The shear modulus of crystals of space group Amm2: a search for a given value

The question was which of 10 crystals of space group Amm2 had a shear modulus of 12.6 GPa, within 2.0 GPa. The shear modulus was calculated for one candidate at a time with SevenNet-0 in SevenNet 0.13.0.

Before the search, the volume per atom of every candidate was available from earlier work, and these values were tabulated as follows.

<table>
<tr><th>candidate</th><th>volume per atom (Å³)</th></tr>
<tr><td>Sr2HfTiO6</td><td>13.45</td></tr>
<tr><td>MgZnGe4O10</td><td>11.08</td></tr>
<tr><td>IrMoO5</td><td>13.74</td></tr>
<tr><td>YFeNi2Pt2</td><td>15.89</td></tr>
<tr><td>MnCu4HgGe2Te8</td><td>28.91</td></tr>
<tr><td>Zr2HfTi3Al2Ni</td><td>18.28</td></tr>
<tr><td>MgZnSi4O10</td><td>9.79</td></tr>
<tr><td>Li2Ga4CuAgS8</td><td>20.35</td></tr>
<tr><td>MgZnSn4O10</td><td>13.59</td></tr>
<tr><td>Ta2Nb2WMoP6</td><td>15.45</td></tr>
</table>

Among crystals of space group Amm2, earlier results had shown that a larger volume per atom was mostly accompanied by a lower shear modulus. I used this to choose the next candidate.

1. The calculation for YFeNi2Pt2, the first candidate, gave 46.7 GPa.
2. This was too high, so a crystal with a larger volume per atom was tried next: MnCu4HgGe2Te8, with a volume per atom of 28.91 Å³. It gave 11.4 GPa.

This was the crystal that had been sought, and the search ended there.